Among 13 films with (101) faces, a crystal with an ionisation energy of 3.782 eV within 0.200 eV is sought. The ionisation energy is calculated for one candidate at a time, with HSE06 in VASP. Structural relaxation had been carried out separately, with PBEsol, prior to these calculations. For each candidate, the band gap has been obtained in earlier calculations. The values are as follows.

| candidate | crystal structure | film | band gap (eV) |
|---|---|---|---|
| KInTe2(101) | I4/mcm | 11.1 Å | 1.973 |
| InTe(101) | I4/mcm | 5.4 Å | 1.036 |
| LiMgN(101) | – | 12 Å, Li at the surface | 2.119 |
| KLi3Mg4N4(101) | – | 12 Å, K at the surface | 0.430 |
| Ge3Se2O4(101) | – | 7 Å, Se at the surface | 1.442 |
| TiO2(101) | I4_1/amd | 10.5 Å | 4.018 |
| Ge3S2O4(101) | – | 7 Å, S at the surface | 2.070 |
| Li3Mg4AgN4(101) | – | 12 Å, Ag at the surface | 0.997 |
| InTlTe2(101) | I4/mcm | 8.1 Å | 1.378 |
| NiS(101) | P4_2/mmc | 8.5 Å | 1.458 |
| SnF2(101) | P4_12_12 | 8.6 Å | 4.388 |
| GeO2(101) | – | 7 Å, O at the surface | 4.109 |
| TeO2(101) | P4_12_12 | 12.2 Å | 3.692 |

Earlier results for films with (101) faces show that those with a larger band gap mostly have a higher ionisation energy. For films with (101) faces, this is used to guide the choice.

The first candidate is TiO2(101), with a calculated ionisation energy of 8.527 eV. A smaller band gap is sought because the last value is too high. The candidate KLi3Mg4N4(101) (0.430 eV) is taken and gives 1.820 eV. The last two results, joined by a straight line, point to a band gap of about 1.480 eV. The candidate NiS(101), with 1.458 eV, lies closest and gives 6.141 eV. A straight-line estimate through the last two results gives a band gap of about 0.897 eV. The nearest remaining candidate, Li3Mg4AgN4(101) at 0.997 eV, yields 3.665 eV. The target of 3.782 eV is met, so this is the crystal that was looked for.